Which of 10 crystals that contain lead has a degree of spin polarisation near the Fermi level of 50 %, within 3 %? Candidates are calculated one by one, using r2SCAN in VASP. All structures were first relaxed at the PBEsol level.

The mean atomic mass of each candidate is already known and is listed below.

| candidate | mean atomic mass (u) |
|---|---|
| CrPb2 (P6_222) | 155.47 |
| YRu3Pb2 (P6/mmm) | 134.42 |
| TaFeSi2Pb2 (C2/m) | 117.89 |
| RuPbO3 (cubic perovskite) | 71.25 |
| MoPbS4 (Cmmm) | 71.90 |
| HfRuPb2O6 (I4/m) | 79.00 |
| ZrRuSnPbO6 (Imm2) | 61.42 |
| MnFePb4 (I422) | 156.60 |
| BaRu2PbO6 (P4/mmm) | 64.27 |
| FeSnPb (Ima2) | 127.25 |

The selection draws on earlier results for crystals that contain lead, in which a higher mean atomic mass has mostly been accompanied by a lower degree of spin polarisation near the Fermi level.

MoPbS4 was calculated first and gives 24 %. The value falls short of the target. We therefore moved to ZrRuSnPbO6, whose mean atomic mass is lower at 61.42 u, and obtained 100 %. The last two results, joined by a straight line, point to a mean atomic mass of about 68.31 u. RuPbO3, with 71.25 u, is the closest remaining candidate and gives 48 %. This is the crystal sought, and the search ends after three runs.